Calculations with PBE in SIESTA 5.4.2 determine at which biaxial strain in the (001) plane the mean nearest-neighbour distance of MgCd2SnO4 (Pmm2) comes to 2.106 Å within 0.001 Å. The available settings are limited to -1.6, -0.8, 0, +0.8 and +1.6 %.

At 0 %, the first calculation yields 2.112 Å. The current value is too high. Since stretching a crystal usually moves its atoms apart, the next run uses -0.8 % and gives 2.107 Å. This value is within the tolerance, which ends the search.